The question here is which of 9 films with (001) faces that contain tellurium has a surface energy of 0.418 J/m², within 0.030 J/m². We calculate the surface energy for one candidate at a time, using PET-MAD-S 1.6 in UPET. The candidates and their mean nearest-neighbour distance, as known from earlier calculations, are these:

```
candidate       crystal structure    film  mean nearest-neighbour distance (Å)
Ag2Te(001)                 P2_1/c  11.4 Å                                 2.78
FeTe2(001)                   Pnnm   9.7 Å                                 2.48
PdPtTe4(001)               P2_1/c  10.0 Å                                 2.71
IrTe2(001)                   C2/m   8.8 Å                                 2.60
La2BiTe(001)             I4_1/amd   9.7 Å                                 3.22
Ru2Sb2TeS(001)               P2_1  12.0 Å                                 2.46
SnTe(001)               rock salt   9.4 Å                                 3.10
LaTe(001)               rock salt   6.4 Å                                 3.23
RuTe2(001)                   Pa-3   9.6 Å                                 2.59
```

In films with (001) faces that contain tellurium, as earlier results show, the surface energy mostly decreases as the mean nearest-neighbour distance becomes larger. This served as our guide in the search. First we calculate RuTe2(001) and obtain 0.922 J/m². Since the value is too high, the next choice is Ag2Te(001), with a larger mean nearest-neighbour distance of 2.78 Å. Its result is 0.403 J/m². This crystal therefore meets the requirement, which completes the search after two runs.